Exercise: at which biaxial strain in the (11-20) plane does the volume per atom of LiO (P6_3/mmc) reach 8.245 Å³, within 0.040 Å³? We answer this with calculations using PET-OMat-S in UPET. Calculations are available only at -3, -1.5, 0, +1.5 and +3 %.

Start with -3 %. The calculation returns 7.863 Å³. We have a value that is too low. It is known that stretching a crystal usually gives it more volume. This points to -1.5 % as the next setting. That run gives 8.055 Å³. The last two runs define a straight line. On it, the target lies at roughly 0.0 %. The closest setting we can use is 0 %, which gives 8.260 Å³. This is within the tolerance, so the search ends.